A search over the number of layers for a given electron affinity of GeSe (Pnma)

The exercise asked at which number of layers the electron affinity of GeSe (Pnma) reached 3.717 eV, within 0.010 eV. Calculations with LDA in CP2K 2026.2 were used to answer it. The structures used here had first been relaxed with a different method, rVV10. Only 1, 2, 3 and 4 layers were open to calculation, so the answer had to be chosen from among these values.

At 4 layers, the first calculation gave 3.956 eV.

With the first run at the end of the available range and its result too high, every remaining candidate lay on one side. We took 2 layers next and obtained 3.851 eV.

Since the last step had not gone far enough, we continued to 1 layer, which gave 3.714 eV.

The value was within the tolerance of the target, which ended the search.

Each of the runs above appears in the table below, listed in the order of calculation.

| layers | electron affinity (eV) |
|---|---|
| 4 | 3.956 |
| 2 | 3.851 |
| 1 | 3.714 |